This section shows how the biaxial strain in the (001) plane needed for a band gap of 2.096 eV in Cd2SeSO8 (Amm2) can be found by calculation. We accept a deviation of 0.004 eV and use PBE in VASP. Only the settings -1.6, -0.8, 0, +0.8 and +1.6 % are available for the calculations.

The first run, at +0.8 %, gives 2.053 eV.

Because the value is too low and one run gives no sense of direction, we make a second run, at 0 %. This gives 2.075 eV.

The last two runs define a straight line, which crosses the target at approximately -0.76 %. At the nearest available setting, -0.8 %, we obtain 2.096 eV.

The result meets the target of 2.096 eV within the tolerance, and no further runs are needed.